# Adjustment of biaxial strain in the (100) plane to reach the required volume per atom of Si2Ge3 (R3m)

The task is to determine the biaxial strain in the (100) plane that brings the volume per atom of Si2Ge3 (R3m) to 22.253 Å³ within 0.060 Å³. All runs use SevenNet-l3i5 in SevenNet. Calculations can be carried out for -1.5, 0, +1.5 and +3 % only, and at no other setting.

Starting at +1.5 %, the calculation gives 22.688 Å³.

Stretching a crystal usually gives it more volume. With the value too high, this points to -1.5 % as the next setting. Result: 21.851 Å³.

From a straight line through the two latest results, the target falls at roughly -0.1 %. The closest available setting is 0 %. It yields 22.265 Å³.

This is within tolerance of the target, and the search ends.